**Searching crystals that contain oxygen for a wanted density**

We looked for a crystal among 12 crystals that contain oxygen whose density is 6.6 g/cm³, with a tolerance of 0.1 g/cm³. Each candidate was calculated in turn with PET-OMat-S in UPET.

For every candidate the mean atomic mass is already known, and we list it here.

| candidate | mean atomic mass (u) |
|---|---|
| ZnP2O6 (C2/c) | 25 |
| Er2BiO2 (I4/mmm) | 115 |
| Y2Ti2O7 (Fd-3m) | 35 |
| Nb3WO8 (Cmmm) | 49 |
| NbVBi2O8 (I-4m2) | 57 |
| RbLiTa2O6 (Fm-3m) | 55 |
| CaAl2GeO6 (Fm-3m) | 26 |
| SrCu2O3 (Cmmm) | 44 |
| SrEuO2 (P2/m) | 68 |
| Na4VO4 (I-4) | 23 |
| Al2Ga2SnO8 (C2/m) | 34 |
| Sr2VMnO6 (P4/mmm) | 38 |

Among crystals that contain oxygen, earlier results show that a higher density is mostly found where the mean atomic mass is higher. This guided our choice. First we calculated ZnP2O6: 3.4 g/cm³. This is lower than we want, so we went to SrEuO2, whose mean atomic mass of 68 u is higher. We get 6.6 g/cm³. Since this is within the tolerance of the target, we can stop here.